### Screening of crystals of space group P1 that contain chlorine for a target density

Which of 11 crystals of space group P1 that contain chlorine has a density of 3.063 g/cm³, to within 0.100 g/cm³, is determined by calculating one candidate after another with PBE in VASP.

The following table gives the known mean atomic mass of each candidate.

```
candidate  mean atomic mass (u)
K4Cl3                        38
Si4Cl                        30
Cd3Cl2                       82
Al4Cl                        29
WCl5                         60
PbBiCl5                      85
AgCl                         72
Na4ICl3                      41
Al2Cl                        30
NaCl                         29
Cl                           35
```

The choice of the next candidate was guided by earlier results for crystals of space group P1 that contain chlorine, according to which the density mostly rises with the mean atomic mass.

The calculation for NaCl, chosen as the first candidate, gives 2.076 g/cm³. This result is too low, so a crystal with a higher mean atomic mass is taken next: Na4ICl3, with a mean atomic mass of 41 u. It gives 2.559 g/cm³. A straight line through the last two results places the target at a mean atomic mass of about 54 u. Of the remaining candidates, WCl5 (60 u) comes closest and gives 3.053 g/cm³. This crystal is thus the one sought, and no further candidates were calculated. In total, three runs were made.